Tuning the volume per atom of Al5GaAs6 (Pmm2) through the biaxial strain in the (001) plane

At which biaxial strain in the (001) plane does the volume per atom of Al5GaAs6 (Pmm2) come to 23.142 Å³, within 0.040 Å³? This is determined here by calculations with PBEsol, carried out in VASP. Runs can be performed at -1.2, 0, +1.2 and +2.4 %, and at no settings in between.

A first calculation at 0 % returns 22.889 Å³. At this point the result is too low. It is known that stretching a crystal usually gives it more volume. This points the search toward +2.4 %, where the value is 23.408 Å³.

A straight line through the last two runs reaches the target at about +1.2 %. The nearest available setting is +1.2 %, which gives 23.157 Å³. Since this falls within the tolerance, the search is finished.